Which of 8 films with (11-20) faces reaches an ionisation energy of 5.92 eV, within 0.07 eV? To answer this, the ionisation energy is computed with HSE06+D3(BJ)-ATM in the unnamed plane-wave code for one candidate at a time. These calculations start from structures relaxed in a preceding step with PBE. For each candidate, the band gap is known from previous calculations. The values are as follows.

```
candidate	crystal structure	film	band gap (eV)
InGaZnO4(11-20)	R3m	6.7 Å	3.0
Zn2SeS(11-20)	P3m1	5.9 Å	3.4
Al3In2Sb5(11-20)	R3m	9.0 Å	1.4
Mg3ZnO4(11-20)	R-3m	7.6 Å	2.7
GaInSb2(11-20)	R3m	11.4 Å	1.0
CdHgTeS(11-20)	R3m	6.7 Å	1.7
GaIn3As4(11-20)	R3m	6.5 Å	1.0
LaY4N5(11-20)	R-3m	3.5 Å	1.4
```

Among films with (11-20) faces, earlier results show that those with a larger band gap mostly have a higher ionisation energy. This guides the choice of the next candidate.

1. The search starts with LaY4N5(11-20), and the calculation gives 2.96 eV.
2. With the last result too low, Zn2SeS(11-20) is chosen next for its larger band gap of 3.4 eV. Its calculation gives 6.64 eV.
3. A linear estimate based on the last two results points to a band gap of about 3.0 eV, so InGaZnO4(11-20), whose band gap of 3.0 eV is nearest among those left, is calculated next. It gives 7.32 eV.
4. Against the rule of thumb, the result for InGaZnO4(11-20) lies further from the target than before, so the band gap does not account for everything. The search proceeds. Since the result lies above the target, a crystal with a smaller band gap is taken next: CdHgTeS(11-20), at 1.7 eV, which gives 5.93 eV.

With this value the crystal meets the requirement, and no further candidates need to be calculated.